## Selection among films with (11-20) faces that contain carbon by electron affinity

Among 9 films with (11-20) faces that contain carbon, one with an electron affinity of 3.4 eV is sought. The tolerance is 0.1 eV. Calculations run one by one with Quantum ESPRESSO 7.5 and PBE. The band gap of every candidate is known from earlier calculations. It is listed below.

```
candidate        crystal structure   film  band gap (eV)
In2CS(11-20)                   R3m  5.8 Å          0.400
Si3C(11-20)                   P3m1  3.4 Å          0.168
SiSn2C(11-20)                 P3m1  3.9 Å          0.405
BaCd2TeC(11-20)               P3m1  6.6 Å          0.744
SrHfCO(11-20)                  R3m  6.9 Å          0.807
Al2CS(11-20)                  R-3m  6.4 Å          0.466
GePb2C(11-20)                  R3m  4.1 Å          0.466
Al2Ga2C3(11-20)               R-3m  5.0 Å          0.295
HfSiC2(11-20)                  R3m  6.6 Å          0.803
```

Earlier results for films with (11-20) faces that contain carbon show a trend. Those with a larger band gap mostly have a smaller electron affinity. This guides the choice of candidate. The search starts with Al2Ga2C3(11-20). The result is 4.4 eV. The target is lower. Hence Al2CS(11-20) is tried, whose band gap is larger at 0.466 eV. Its value is 4.2 eV. The value is too high. The search moves to a larger band gap. For BaCd2TeC(11-20), with 0.744 eV, the result is 3.4 eV. This crystal is the one that was looked for.